The task in this exercise is to find the share of B replaced by Al that brings the in-plane Young's modulus of BN (single layer) to 150 N/m, to within 5 N/m, using PBEsol as implemented in VASP. Calculations are available only at the following settings: 0, 25, 50, 75 and 100 %.

We begin at 25 % and obtain 183 N/m. One run cannot show whether to increase or decrease the setting, and the value is too high. At 0 % we obtain 276 N/m. Wrong direction, then. A run at 75 %, on the opposite side, gives 135 N/m. Now the target is bracketed by 25 % and 75 %. A run at 50 % yields 147 N/m. Since this result is within the tolerance of the target, no further run is needed.